We wanted to find the biaxial strain in the (001) plane at which Si2GeSnO8 (P1) had a minimum direct gap of 3.922 eV, give or take 0.010 eV. For that we ran r2SCAN in GPAW 26.7.0. Only the settings -3, -1.5, 0, +1.5 and +3 % are admissible for the calculations.

We started at +3 % and got 3.717 eV.

That first run, at the outermost setting, gave a value that was too low. Nothing lay past it, so we went the other way to 0 %, and the result was 3.761 eV.

The direction was right but the step was too short. The next run, further on at -3 %, gave 3.929 eV.

That was within the tolerance, so we stopped there.

Interpolated between the runs, the exact value of 3.922 eV sat at about -2.88 %.